Candidates from crystals of two elements with a prescribed mean nearest-neighbour distance

Which of 16 crystals of two elements has a mean nearest-neighbour distance of 2.37 Å within 0.05 Å? To answer this, candidates were calculated one after another using PBE+SOC as implemented in SIESTA. Known values of mean atomic mass for the candidates are collected in the table below.

| candidate | structure | mean atomic mass (u) |
|---|---|---|
| Li2F | CdI2 type | 11 |
| SnTe | rock salt | 123 |
| ScS | rock salt | 39 |
| CsF | P6_3/mmc | 76 |
| BaO | NiAs type | 77 |
| GaP | zinc blende | 50 |
| InN | wurtzite | 64 |
| RbF | rock salt | 52 |
| NaF | rock salt | 21 |
| KI | rock salt | 83 |
| In2O | Pn-3m | 82 |
| BeTe | wurtzite | 68 |
| Li2O | Pn-3m | 10 |
| GaP | WC type | 50 |
| HfN | rock salt | 96 |
| CdTe | rock salt | 120 |

For crystals of two elements, earlier calculations indicate that the mean nearest-neighbour distance is mostly larger where the mean atomic mass is higher. This relation informed the order in which candidates were examined.

1. The first candidate is ScS, for which the mean nearest-neighbour distance comes out at 2.61 Å.
2. Being above the target, this result points to a lower mean atomic mass. Li2F, with 11 u, was therefore calculated next and gives 2.05 Å.
3. A straight line through the last two results puts the target at a mean atomic mass of about 27 u. Of the remaining candidates, NaF comes closest (21 u), and it gives 2.36 Å.

Its value matches the target of 2.37 Å within the tolerance, so this is the crystal being looked for.